### Screening crystals of space group R-3m by elastic constant C44

Aim: among 14 crystals of space group R-3m, find one with an elastic constant C44 of 10.3 GPa, within 2.0 GPa. Candidates are calculated one by one with MACE-MPA-0 in MACE.

Earlier calculations give the mean nearest-neighbour distance of each candidate, as listed below.

| candidate | mean nearest-neighbour distance (Å) |
|---|---|
| Mn2GaTlNi4 | 2.4804 |
| ZrSi5N8 | 1.8592 |
| La2AgAu4Pb | 3.0682 |
| NiCu5O8 | 1.9461 |
| TiCu | 2.7283 |
| Ga3InCd2O8 | 2.0690 |
| Zr3Hf2Se10 | 2.7111 |
| Na5AuSb2 | 3.0107 |
| Na4Tl2SeC | 2.8759 |
| LuYCu6 | 2.5522 |
| Al2Cu3Rh3 | 2.5638 |
| FeNi2Pt2 | 2.5578 |
| InFeCo4NiSb | 2.5305 |
| MgCd4O5 | 2.3202 |

For crystals of space group R-3m, earlier results link a larger mean nearest-neighbour distance with a lower elastic constant C44 in most cases. That trend steers the choice of candidate.

First candidate: ZrSi5N8. It gives 171.8 GPa. Too high. The next candidate should have a larger mean nearest-neighbour distance, so La2AgAu4Pb (3.0682 Å) is tried. It gives 8.4 GPa. This is the crystal that was looked for, so the search ends here.